It is to be determined at which share of I replaced by Br a formation energy of -0.6788 eV/atom ± 0.0040 eV/atom is obtained for CdHg3I8 (Pmm2). PBE+D3(BJ) calculations are run in VASP 6.6.1 for this. The runs are restricted to 0, 37.5, 62.5, 75 and 100 %.

First, 75 % is tried. This gives -0.6981 eV/atom. The value is too low. Since the direction is not yet known, 100 % is tried next, and -0.7163 eV/atom is obtained. From a straight line through the last two results, the target is expected near 48 %. The run is made at 37.5 % and gives -0.6626 eV/atom. About 56 % is obtained as a linear estimate from the last two runs. 62.5 % is the nearest setting available, and -0.6784 eV/atom is found there. The result lies close enough to the target, and no further runs are needed. In total, four runs were made.